# Search over biaxial strain in the (001) plane for a chosen minimum direct gap in AlGaIn2N4 (I-4)

For AlGaIn2N4 (I-4), the biaxial strain in the (001) plane giving a minimum direct gap of 0.72 eV within 0.01 eV is sought by calculation (PBEsol, VASP 6.6.1). Available settings for the runs: -1.5, 0, +1.5 and +3 %. No other values can be run.

The first calculation, at 0 %, yields 0.95 eV. With the value too high and only one run so far, the next run is at +1.5 %. It gives 0.83 eV. From a linear estimate through the last two points, the target lies at about +2.9 %. The nearest setting available is +3 %, which gives 0.72 eV. That meets the target 0.72 eV within tolerance. Search stopped after three runs.